Adjusting biaxial strain in the (10-10) plane to reach a target volume per atom in NaSnP (P6_3mc)

At which biaxial strain in the (10-10) plane does NaSnP (P6_3mc) have a volume per atom of 26.60 Å³, to within 0.06 Å³? Calculations with PBE in the unnamed plane-wave code are used to answer this. Runs are possible only at the following settings: 0, +1, +2 and +3 %.

At 0 %, the first result is 26.20 Å³.

The value so far is too low. Because stretching a crystal usually gives it more volume, the next run uses +1 %, which gives 26.62 Å³. With this result inside the tolerance, no further runs are needed.